This search looks for the pressure at which PdPt3Si2Ge2 (Pm) has a lattice parameter b of 3.600 Å, within 0.003 Å. Each run uses r2SCAN in VASP. Runs are available only at 0, 2, 4 and 8 GPa.

The first setting is 8 GPa. It gives 3.570 Å.

So far the result is too low. Because pressure usually shortens the lattice parameters, the search moved to 4 GPa. That run gave 3.598 Å. The target of 3.600 Å is reached within the tolerance. The search ends here after two runs.